## Tuning the mean nearest-neighbour distance of Sb2Te3 (R-3m) by biaxial strain in the (0001) plane

At which biaxial strain in the (0001) plane does the mean nearest-neighbour distance of Sb2Te3 (R-3m) reach 3.0144 Å, within 0.0020 Å? This was determined by MACE-MPA-0+D3(BJ) calculations in MACE. Runs can be carried out at -4.5, -3, -1.5 and 0 % and at no other settings.

A first calculation at 0 % gives a value of 3.0374 Å. The result up to this point is too high. Given that stretching a crystal usually moves its atoms apart, the setting −3 % is taken next, and it gives 3.0148 Å. The tolerance is satisfied with this run, which concludes the search after two runs.